## Crystals that contain gallium: locating a target mean nearest-neighbour distance

The target is a mean nearest-neighbour distance of 1.873 Å, within 0.030 Å, among 15 crystals that contain gallium. Each candidate is calculated in turn with r2SCAN, using the unnamed code.

For every candidate the mean atomic mass is already available:

```json
[
  {"candidate": "ScGaN2 (R-3m)", "mean atomic mass (u)": 36},
  {"candidate": "Al2Ga3SbP4 (R3m)", "mean atomic mass (u)": 51},
  {"candidate": "Ga4In4AsP7 (Pm)", "mean atomic mass (u)": 64},
  {"candidate": "AlGa2Cu3S6 (C2/m)", "mean atomic mass (u)": 46},
  {"candidate": "GaInSbP (Cm)", "mean atomic mass (u)": 84},
  {"candidate": "AlGa2In3As3P3 (P31c)", "mean atomic mass (u)": 69},
  {"candidate": "Ga6SbAsP4 (Cm)", "mean atomic mass (u)": 62},
  {"candidate": "Sc2GaC (P6_3/mmc)", "mean atomic mass (u)": 43},
  {"candidate": "Ga6Sb3AsP2 (P31m)", "mean atomic mass (u)": 77},
  {"candidate": "Sr2CaGa3Ge3H3 (R3)", "mean atomic mass (u)": 54},
  {"candidate": "GaAlSb2 (C2/m)", "mean atomic mass (u)": 85},
  {"candidate": "Ga4C3 (R-3m)", "mean atomic mass (u)": 45},
  {"candidate": "LaLuGa2O6 (I-42m)", "mean atomic mass (u)": 55},
  {"candidate": "AlGaCu2O4 (P2/c)", "mean atomic mass (u)": 36},
  {"candidate": "YGaAu (P6_3/mmc)", "mean atomic mass (u)": 119}
]
```

Earlier results for crystals that contain gallium show that those with a higher mean atomic mass mostly have a larger mean nearest-neighbour distance. This guides the choice among the candidates.

The search opens with AlGa2Cu3S6, whose mean nearest-neighbour distance comes out as 2.204 Å. Since the result exceeds the target, AlGaCu2O4 follows, its mean atomic mass being lower at 36 u. The result is 1.878 Å. AlGaCu2O4 meets the target with 1.878 Å, after two runs.